## Pressure required for a given volume per atom of Ni2Cu3AgSn2 (Amm2)

Question: at which pressure does the volume per atom of Ni2Cu3AgSn2 (Amm2) reach 14.3 Å³, within 0.1 Å³? Calculations with MACE-MPA-0 in MACE are used to answer it. Only the settings 0, 4, 8, 12 and 16 GPa are accessible to the calculations.

The first run, at 16 GPa, gives 13.3 Å³. The current value is too low. Since pressure lowers the volume per atom, the next run moves to 8 GPa, which gives 13.9 Å³. A straight line through the last two runs reaches the target at about 2.7 GPa. The nearest available setting is 4 GPa, which gives 14.2 Å³. This meets the target of 14.3 Å³ within the tolerance, and the search is complete after three runs.